**Searching aluminium-doped crystals for the desired maximum gap near the Fermi level**

Among 9 aluminium-doped crystals, the one with a maximum gap near the Fermi level of 0.827 eV, within 0.060 eV, was sought by calculating one candidate after another with PBEsol in the unnamed code.

Known from earlier work, the distance to the site's neighbours of each candidate appears in the table below.

| candidate | crystal structure | defect | mean distance to neighbours (Å) |
|---|---|---|---|
| YSc2Ga2N5 | R-3m | Al-doped, cell of 30 atoms | 2.130 |
| Zn6Te3SeS2 | P31m | Al-doped, cell of 36 atoms | 2.486 |
| ZrHfGeSnO8 | I-4 | Al-doped, cell of 48 atoms | 1.836 |
| Si2Ge3SnN8 | R3m | Al-doped, cell of 28 atoms | 2.011 |
| GaCd2AgTe4 | I-42m | Al-doped, cell of 32 atoms | 2.632 |
| InCuO2 | R-3m | Al-doped, cell of 28 atoms | 1.948 |
| In4CdP4S | R3m | Al-doped, cell of 40 atoms | 2.403 |
| MgCdSn2O6 | R3 | Al-doped, cell of 40 atoms | 1.956 |
| GaIn3P4 | Amm2 | Al-doped, cell of 32 atoms | 2.413 |

Since earlier results for aluminium-doped crystals mostly pair a larger distance to the site's neighbours with a smaller maximum gap near the Fermi level, candidates were chosen with this in mind.

Al-doped ZrHfGeSnO8 is taken first, and its maximum gap near the Fermi level comes to 3.482 eV. To bring the value down, the search moves to a larger distance to the site's neighbours and takes Al-doped Zn6Te3SeS2 (2.486 Å), which gives 0.272 eV. Drawing a straight line through the last two points gives a distance to the site's neighbours of roughly 2.374 Å for the target, and the nearest remaining candidate, Al-doped In4CdP4S (2.403 Å), yields 0.567 eV. To raise the value, the search moves to a smaller distance to the site's neighbours and takes Al-doped YSc2Ga2N5 (2.130 Å), which gives 0.819 eV. This is the crystal the search was looking for, so no further candidates were examined.